### Finding the biaxial strain in the (001) plane that gives AlGa3O6 (Cm) a target band gap

The aim of this search is to find the biaxial strain in the (001) plane at which the band gap of AlGa3O6 (Cm) reaches 2.48 eV, within 0.01 eV. Each run is a PBEsol calculation in VASP. The set of settings for which runs can be carried out is fixed to -0.75, 0, +0.75 and +1.5 %.

A first run is made at 0 %. It gives 2.64 eV. This is above the target, and a single run does not show which way to move, so a second run is made at -0.75 %. It gives 2.70 eV. A straight line through the last two runs reaches the target at about +2.00 %. The nearest available setting is +1.5 %, which gives 2.48 eV. That is close enough to the target of 2.48 eV, and the search stops after three runs.